Using r2SCAN in the unnamed code, we look for the isotropic strain at which the shortest interatomic distance of Hf (hcp) comes to 3.222 Å, with a tolerance of 0.008 Å. The calculations are possible at -0.9, 0, +2.29 and +3.51 % and at no other setting.

At 0 %, our first run yields 3.127 Å. The current value is too low, and stretching the lattice lengthens the bonds. The next setting is therefore +2.29 %. It returns 3.199 Å. Drawing a straight line through the last two results, we place the target at about +3.02 %. At +3.51 %, the nearest setting we can use, the result is 3.237 Å. The target of 3.222 Å lies between the results for +2.29 % and +3.51 %, two neighbouring settings, but neither result falls within the tolerance. The closest is +3.51 %, with 3.237 Å. A straight line between the two results reaches the target at about +3.03 %.